Screening films with (11-20) faces for a chosen ionisation energy

To find the crystal among 15 films with (11-20) faces whose ionisation energy is 3.4 eV, within 0.1 eV, the candidates were calculated one by one with VASP at the PBE level. The table below gives the band gap for each candidate, taken from earlier calculations.

```
candidate,crystal structure,film,band gap (eV)
CdSiN2(11-20),R3m,4.8 Å,0.5
YbTlSeS(11-20),R3m,8.4 Å,0.9
NaBiSeS(11-20),R3m,8.3 Å,1.7
Zn2CdTe3(11-20),P3m1,6.7 Å,1.6
SiGe5(11-20),P3m1,"6.0 Å, H-capped",1.3
ScInO3(11-20),R3c,10.9 Å,2.0
InAgS2(11-20),R-3m,7.6 Å,2.6
MgCdTe2(11-20),P3m1,4.6 Å,2.5
Li2TaNbO6(11-20),R-3,10.4 Å,3.2
CsLaNF(11-20),R3m,3.9 Å,1.0
CdZnS2(11-20),R3m,6.0 Å,2.0
BeTe(11-20),wurtzite,4.0 Å,2.9
ScAlN2(11-20),P3m1,6.7 Å,2.2
Zn2Hg2SeS3(11-20),P3m1,4.1 Å,1.8
La2ScFeO6(11-20),P-6m2,3.8 Å,0.4
```

The choice of candidates was guided by earlier results for films with (11-20) faces, which show that those with a larger band gap mostly have a higher ionisation energy as well.

The search begins with NaBiSeS(11-20), for which the calculation gives 4.9 eV.

This is too high, so the next candidate should have a smaller band gap: CdSiN2(11-20), with a band gap of 0.5 eV, which gives 5.1 eV.

The value for CdSiN2(11-20) moved away from the target instead of toward it, so the band gap is not the whole story, and further candidates were tried. Since the result is too high, I chose a crystal with a smaller band gap next, namely La2ScFeO6(11-20) (0.4 eV), and it gives 3.4 eV.

This is close enough to the target of 3.4 eV, so this crystal is the one that was sought, found after three runs.